# Matching the minimum direct gap to a target across crystals that contain arsenic

Task: among 9 crystals that contain arsenic, find one with a minimum direct gap of 3.4 eV ± 0.1 eV. Each candidate is calculated separately with PBE in Quantum ESPRESSO 7.5. Table: mean nearest-neighbour distance of each candidate, from earlier calculations.

| candidate | structure | mean nearest-neighbour distance (Å) |
|---|---|---|
| KAsF6 | R-3 | 1.9202 |
| LaAsO3 | P2_1/m | 1.9560 |
| GaAl3As4 | R3m | 2.4832 |
| Ga5As4P | R3m | 2.4543 |
| CaAs2O6 | P-31m | 1.9349 |
| Li3As | P6/mmm | 2.5328 |
| Y2AsN | P3m1 | 2.4050 |
| AlInAs2 | R3m | 2.5276 |
| K2CuAs | Cmcm | 2.8873 |

Among crystals that contain arsenic, a larger mean nearest-neighbour distance has mostly gone with a smaller minimum direct gap in earlier results, and the search uses this.

First run: GaAl3As4, giving 1.0 eV. Below the target. Next is LaAsO3, whose mean nearest-neighbour distance is smaller at 1.9560 Å, with a result of 2.7 eV. Since that is too low, KAsF6, with a smaller mean nearest-neighbour distance of 1.9202 Å, is next. Result: 5.1 eV. The result is above the target. We move to a larger mean nearest-neighbour distance and take CaAs2O6 (1.9349 Å), which gives 3.4 eV. This crystal is the one sought, and the search ends here.